Aim: find the strain along [11-20] under uniaxial stress at which the minimum optical phonon frequency of ZnGeN2 (P3m1) reaches 120.0 cm⁻¹, within 0.1 cm⁻¹. Calculations with PET-OMAD-S in UPET answer this. Only the settings 0, +0.8, +1.6 and +2.4 % can be computed.

The first run, at 0 %, gives 120.3 cm⁻¹. The first run used a setting at one end of the range. Its value was too high. Only settings on one side remain. The next run uses +0.8 %. It gives 120.0 cm⁻¹. This lies within the tolerance. The search is complete after two runs.